Searching crystals of space group P6_3/mmc that contain silicon for a target density

Among 10 crystals of space group P6_3/mmc that contain silicon, we look for one whose density equals 7.815 g/cm³ to within 0.400 g/cm³. The density is calculated with r2SCAN in VASP, one candidate after another. For each candidate the mean atomic mass is already known, as the following table shows.

```
candidate,mean atomic mass (u)
Cr2AlSi,39.76
Ta2V3Si,90.47
Hf4SiC3,97.26
Co2Si,48.65
Ir2Si,137.51
Pt2Si,139.41
Ti2GaSi,48.39
Pd2Si,80.31
CoPtSi,94.03
Ni2Si,48.49
```

Among crystals of space group P6_3/mmc that contain silicon, a higher mean atomic mass has mostly gone together with a higher density in earlier results. We use this trend to decide which candidate to try next.

For the first candidate, Pt2Si, the density comes to 15.411 g/cm³. This is too high, so a crystal with a lower mean atomic mass is chosen next: Pd2Si, with a mean atomic mass of 80.31 u. It gives 9.423 g/cm³. Since the result is too high, Co2Si comes next. Its mean atomic mass of 48.65 u is lower. The calculation gives 7.813 g/cm³. Since this is within the tolerance of the target, this crystal is the one we were looking for.